**Tuning the mean nearest-neighbour distance of GeSn2C (P-4m2) through the pressure**

We vary the pressure for GeSn2C (P-4m2). The goal is a mean nearest-neighbour distance of 2.34 Å, within 0.01 Å. The calculations use PBE in GPAW 26.7.0. Only a fixed set of settings is available. These are 0, 2, 4 and 6 GPa.

A first run at 0 GPa gives 2.38 Å.

The result so far is too high. We know that pressure usually brings the atoms closer together. So the next run uses 4 GPa. It gives 2.34 Å. The value lies within the tolerance. We stop after two runs.